**Matching a required band gap among crystals that contain aluminium**

Goal: a band gap of 5.994 eV, within 0.200 eV, among 14 crystals that contain aluminium. Candidates are run singly with HSE06 in the unnamed plane-wave code. All structures had been relaxed with r2SCAN before these calculations. Mean atomic mass is already known for each candidate:

```
candidate,mean atomic mass (u)
Al3GaSb2AsP (Pm),62.51
AlCd2AgTe4 (Amm2),108.76
MgAl2O4 (spinel),20.32
Al3Ni2Ag (P4/mmm),51.03
Al2Ru (Fddd),51.68
AlGa2InSb4 (R3m),96.04
Ta2AlW (P4_2/mmc),143.18
ZrTa3Al2C2 (P3m1),89.01
Al6As5N (P31m),45.88
AlGaAg2S4 (I-4),55.09
Al3CuRu2 (Cmmm),57.77
Hf2Al3Rh (R-3m),90.14
Al2O3 (R3m),20.39
AlGaIr2 (P4/mmm),120.29
```

The choice is guided by earlier results for crystals that contain aluminium: where the mean atomic mass is higher, the band gap is mostly smaller.

ZrTa3Al2C2 is calculated first and gives 0.000 eV. MgAl2O4 follows, chosen for its lower mean atomic mass of 20.32 u. Result: 7.180 eV. Estimating linearly, the target corresponds to a mean atomic mass of about 31.67 u. Al2O3, at 20.39 u, is run next and gives 6.041 eV. With this result inside the tolerance, this crystal is the answer. The search ends.